# Finding the biaxial strain in the (110) plane that gives Sr3HfTiO7 (I4mm) a chosen in-plane stress

Our goal: tune the biaxial strain in the (110) plane until the in-plane stress of Sr3HfTiO7 (I4mm) comes to 2.4 GPa, to within 0.5 GPa. Each run is a PET-OMAD-S calculation done in UPET. The list of possible settings is short: -2, -1, +1 and +2 %. Nothing outside that list can be run.

Starting at +2 %, we get 5.0 GPa. Here the physics tells us where to go: more stretching needs more tensile stress. Our value is too high, so we step to +1 % and get 2.6 GPa. That is within the tolerance of the target, so the search ends here.